Which of the crystals that contain lanthanum has the wanted volume per atom

This record follows a search through 9 crystals that contain lanthanum for a volume per atom of 22.197 Å³, within 0.200 Å³. Each candidate is calculated in turn with revTPSS, using VASP.

Each candidate's mean atomic mass is known in advance and appears in the table below.

```
candidate          mean atomic mass (u)
LaIrGe (I4_1md)                   134.6
LaLuAl2O6 (P-3m1)                  46.4
LaFeO3 (R3m)                       48.6
LaO (rock salt)                    77.5
LaAl2BiO6 (P-3m1)                  49.8
KLaZr2O6 (P4/mmm)                  45.6
KLaSn2O6 (P4/mmm)                  51.1
KLaHf2O6 (P4/mmm)                  63.1
LaZn3Si2 (P6/mmm)                  65.2
```

The choice is guided by what earlier results show for crystals that contain lanthanum: where the mean atomic mass is higher, the volume per atom is mostly larger as well.

1. Starting with KLaHf2O6, we obtain 13.821 Å³.
2. The value lies below the target. The next candidate, LaIrGe, has a higher mean atomic mass of 134.6 u and yields 22.261 Å³.

The result for LaIrGe is 22.261 Å³, which meets the target of 22.197 Å³ after two runs.